**The biaxial strain in the (110) plane that gives Zr4HfN5 (I4/mmm) a chosen volume per atom**

For Zr4HfN5 (I4/mmm), the volume per atom depends on biaxial strain in the (110) plane. The aim is a value of 11.85 Å³, within 0.02 Å³. The calculations are done with PBEsol in VASP 6.6.1. The settings at which a calculation may be performed are restricted to 0, +0.75, +1.5 and +2.25 %.

The first run is at 0 %. It gives 11.71 Å³. So far the result was too low. It is known that stretching a crystal usually gives it more volume. That pointed to +1.5 % as the next setting. The run gave 12.00 Å³.

A linear estimate from the last two runs points to about +0.72 %. The run at +0.75 % is the nearest possible. Its value is 11.85 Å³. This result is within the tolerance. In total the search used three runs.

All runs are collected in the table below. The order is the order of calculation.

<table>
<tr><th>strain (%)</th><th>volume per atom (Å³)</th></tr>
<tr><td>0</td><td>11.71</td></tr>
<tr><td>1.5</td><td>12.00</td></tr>
<tr><td>0.75</td><td>11.85</td></tr>
</table>